I look for a formation energy of -1.4048 eV/atom, within 0.0600 eV/atom, among 15 crystals that contain molybdenum. The calculations are done with PBEsol in VASP 6.6.1, one crystal at a time.

Each candidate comes with a known mean atomic mass, given in this table.

| candidate | mean atomic mass (u) |
|---|---|
| Nb2MoSi6 (C222) | 50.0 |
| Ti3Mo3Si4 (Amm2) | 54.4 |
| W3Mo5 (C2/m) | 128.9 |
| MoTeO6 (P4/mbm) | 39.9 |
| AlMo4SiN2 (P-6m2) | 58.4 |
| RuMo (P4/mmm) | 98.5 |
| Hf2MoSi6 (I4/mmm) | 69.0 |
| AlMoB (Cmcm) | 44.6 |
| WMo2 (Fmmm) | 125.2 |
| TaNbCrMoC2 (P3m1) | 74.3 |
| Y2MoN2O2 (P-6m2) | 47.7 |
| WMoGe2 (P2_1) | 106.3 |
| CrWMoN3 (P3m1) | 62.3 |
| Co3IrMo4 (Pmm2) | 94.1 |
| WMo6 (C2/m) | 108.5 |

Within crystals that contain molybdenum, earlier results point to a trend: the mean atomic mass and the formation energy mostly increase together. I choose the next candidate with this in mind.

1. To begin, I calculate AlMoB and obtain a formation energy of -0.4866 eV/atom.
2. The result is too high. The next candidate should have a lower mean atomic mass, so I take MoTeO6, with 39.9 u, and obtain -1.4165 eV/atom.

The result lies within the tolerance of the target, which makes this the crystal I wanted.